## Search for the strain along [001] under uniaxial stress that yields a target transverse strain in In3Ru (P4_2/mnm)

For In3Ru (P4_2/mnm), the strain along [001] under uniaxial stress yielding a transverse strain of -0.934 % to within 0.090 % is sought. PBEsol calculations with VASP 6.6.1 are used for this purpose. Runs could be performed at -3, -1.5, +1.5 and +3 % only.

At +1.5 %, a value of -0.459 % is obtained. The current value was too high. Given that a crystal that is stretched in one direction usually shrinks across it, a run at +3 % was carried out, and -0.885 % was found. The tolerance is therefore satisfied, and the search was completed after two runs.